Search over biaxial strain in the (111) plane for the band gap of Na3ClO (Pm-3m)

The biaxial strain in the (111) plane at which Na3ClO (Pm-3m) has a band gap of 4.742 eV (tolerance 0.009 eV) is determined from a series of TASK calculations with GPAW 26.7.0. The crystal structures were relaxed beforehand with PBEsol. Calculations are available only at -2, -1, 0, +1 and +2 %.

The search begins at −2 % with a result of 4.763 eV.

Run 1 was placed at a boundary setting and returned a value above the target. All remaining candidates lie on one side of it. The next run, at −1 %, returned 4.736 eV. This is within the tolerance of the target, and the search ends.